**Crystals of space group Cm that contain sulfur with a chosen density of states near the Fermi level**

Here we look for a crystal among 13 crystals of space group Cm that contain sulfur with a density of states near the Fermi level of 0.21 states/eV per atom, within 0.01 states/eV per atom, calculating the density of states near the Fermi level with PBE+D3(BJ) in GPAW candidate by candidate.

For each candidate, the volume per atom is known from earlier calculations:

```
candidate,volume per atom (Å³)
ReMo2S6,16.954
PtIrTe2S2,19.898
ReW2S6,17.088
HfSnSe2S2,23.905
Re2SeS3,17.829
TiMoS4,17.309
ReWS4,17.135
TaSbS4,21.359
ZrSnSe3S,24.505
ReMoS4,17.007
MoSnS4,19.512
NbWS4,17.745
Ta2WS6,18.140
```

As a guide, earlier results show that crystals of space group Cm that contain sulfur with a larger volume per atom mostly have a lower density of states near the Fermi level.

First up is ReMo2S6, with a result of 0.49 states/eV per atom.

To bring the value down, a crystal with a larger volume per atom is needed. TaSbS4, with a volume per atom of 21.359 Å³, gives 0.22 states/eV per atom.

The result falls within the tolerance, so this crystal is the answer and no more candidates need checking.